At what biaxial strain in the (001) plane does the density of BaNb2PbO6 (P4mm) reach 7.85 g/cm³, within 0.02 g/cm³? We answer this with PBEsol calculations in VASP 6.6.1. The calculations can be done at -1, 0, +1 and +2 %. No other settings are available.

The first run, at 0 %, gives 7.75 g/cm³. The last value was too low. Since stretching a crystal usually lowers its density, the right move is toward -1 %. The result there is 7.86 g/cm³.

Good, that is within the tolerance. No more runs are needed. If we interpolate between the runs, the value hits exactly 7.85 g/cm³ at about -0.91 %.